Tuning the strain normal to the plane of Rb2Pd3Se4 (Fddd) by biaxial strain in the (001) plane

I need the biaxial strain in the (001) plane at which Rb2Pd3Se4 (Fddd) has a strain normal to the plane of −0.63 %, with a tolerance of 0.20 %. To find it I ran MACE-MPA-0+D3(BJ) calculations in MACE at several settings. For this check, calculations are possible at -1.5, -0.75, +0.75 and +1.5 % only, and I cannot add intermediate settings.

My first setting was −0.75 %, which gives 0.75 %. Status: the value is too high. From physics, a crystal that is stretched in a plane usually gets thinner across it. I therefore ran +0.75 % next, which returned −0.76 %. That meets the target within tolerance. I ended the search after two runs. Exactly −0.63 % would need about +0.621 %, interpolated between the runs.